We want the formation energy of In4As3P (Pm) to be −0.4231 eV/atom, give or take 0.0100 eV/atom. The setting we change is the share of In replaced by Al. Each run is a MACE-MPA-0 calculation in MACE 0.3.16. Keep the available settings in mind. They are 0, 25, 50, 75 and 100 %, and nothing in between.

The first try is at 100 %, and it gives −0.5160 eV/atom. Since the first setting was at the end of the list and gave a value that is too low, the remaining settings all lie on one side. We take 50 %. The result is −0.3662 eV/atom.

From the last two runs, a linear estimate puts the target at about 69 %. We take 75 %, the closest available. It gives −0.4260 eV/atom. That falls within the tolerance. We are done after three runs.